## Target transverse strain for Ru6WMo (P-6m2) through adjustment of the strain along [0001] under uniaxial stress

The question here is at which strain along [0001] under uniaxial stress the transverse strain of Ru6WMo (P-6m2) reaches -0.51 %, within 0.05 %. We answer it with PET-OMAD-S calculations in UPET 0.3.1. For this question the available settings are -2, -1, +1 and +2 %. Intermediate values cannot be run.

Our starting point is +1 %, which gives -0.26 %.

The result so far is too high, and a crystal that is stretched in one direction usually shrinks across it. On that basis the search continues with +2 %, which returns -0.50 %.

The result lies within the tolerance, which completes the search after two runs.